We sought the strain along [100] under uniaxial stress at which FeAs2 (Pnnm) had a uniaxial stress of −8.99 GPa, within 0.90 GPa, and answered the question with r2SCAN in VASP. Only the settings -3, -1.5, +1.5 and +3 % were open to calculation.

The first run, at +3 %, gave 8.46 GPa.
So far the result had been too high. It is known that more stretching needs more tensile stress. The search therefore moved to −1.5 %, and this gave −4.42 GPa.
A straight line through the last two runs reached the target at about −3.1 %. The nearest available setting was −3 %, which gave −8.90 GPa.
This result met the target of −8.99 GPa within the tolerance, which ended the search after three runs.